We determine at what share of Cl replaced by Br the band gap of HgGeCl6 (single layer) comes to 2.48 eV within a tolerance of 0.05 eV. The calculations are carried out with PBEsol in GPAW. Within the present set of calculations, the setting can take only the values 0, 16.7, 50, 83.3 and 100 %, and values in between are not accessible.

The first run, at 100 %, gives 1.46 eV. With the first run placed at the outermost setting and its result below the target, every remaining candidate lies on one side. The next step is 50 %, and it gives 1.89 eV. Since the previous step was in the right direction but too short, we proceed to 0 %, where the result is 2.48 eV. The run at 0 % gives 2.48 eV, which is within the tolerance, so the search is complete after three runs.

The complete sequence of runs, from the first to the last, is given in the following table.

```json
[
  {"share replaced (%)": 100, "band gap (eV)": 1.46},
  {"share replaced (%)": 50, "band gap (eV)": 1.89},
  {"share replaced (%)": 0, "band gap (eV)": 2.48}
]
```